The question is which pressure brings the minimum direct gap of AlB7N8 (Fmm2) to 3.565 eV, within 0.004 eV. Each run uses LDA in GPAW. All crystal structures had first been relaxed with r2SCAN+D3(BJ). Runs can be made at 0, 0.5, 1 and 2 GPa and at no other settings.

A first calculation at 2 GPa yields 3.485 eV.

The first run used the extreme setting and gave a value that is too low, so only settings on one side remain. The next is 1 GPa, which gives 3.522 eV.

A straight line through the last two runs reaches the target at about -0.16 GPa. The nearest available setting, 0 GPa, gives 3.566 eV.

This is within tolerance of the target, 3.565 eV, and the search ends after three runs.